### Search for the shear strain between [110] and [001] that gives Ir (fcc) a target mean nearest-neighbour distance

Sought: the shear strain between [110] and [001] at which the mean nearest-neighbour distance of Ir (fcc) reaches 2.7181 Å, within 0.0030 Å. This is answered by calculations with r2SCAN in VASP. Calculations are possible at 0, +1.5, +3 and +4.5 % and at no other setting.

At 0 %, the first result is 2.7240 Å. An extreme setting was used first and produced a result above the target. Only one side of the range is left to search. +3 % gave 2.6952 Å. The target is enclosed by the runs at 0 % and +3 %, so +1.5 % is run next and gives 2.7096 Å. No available setting satisfies the tolerance. 0 % and +1.5 % are neighbours whose results enclose 2.7181 Å, but neither is close enough. 0 % is the closest, with 2.7240 Å. Linear interpolation between them gives about +0.6 %.

For reference, the runs are tabulated below in the order in which they were made.

```
strain (%)	mean nearest-neighbour distance (Å)
0	2.7240
3	2.6952
1.5	2.7096
```